We now use the unnamed code and PBE to find out at what pressure the band gap of Zr2HfO6 (P-3m1) comes to 3.50 eV, allowing a tolerance of 0.01 eV. You cannot pick any setting you like, though. A run can be carried out at 0, 2.5, 5, 7.5 and 10 GPa only.

Our first calculation is at 0 GPa. The result is 3.39 eV.
As the first run was made at an end of the range and fell short, there is just one direction left to explore. Trying 2.5 GPa gives 3.42 eV.
The last two runs define a straight line, which crosses the target near 9.2 GPa. The closest setting on offer is 10 GPa. It gives 3.49 eV.
This is within the tolerance, so the search ends here.